Locating the pressure at which SiPbS4 (I-4) attains a given lattice parameter a

Calculations with PET-OMAD-S in UPET are used to locate the pressure at which the lattice parameter a of SiPbS4 (I-4) reaches 5.273 Å to within 0.030 Å. Runs are limited to 0, 1.5, 3 and 6 GPa, and no intermediate settings are available.

The first run, at 3 GPa, gives 5.184 Å. So far the value is too low. It is known that pressure usually shortens the lattice parameters. The search therefore moves to 1.5 GPa, which gives 5.345 Å. No setting meets the tolerance. The target of 5.273 Å lies between the results for the neighbouring settings 1.5 GPa and 3 GPa, but neither is close enough. The closer of the two is 1.5 GPa, with 5.345 Å, and a straight line between the two results reaches the target at about 2.2 GPa.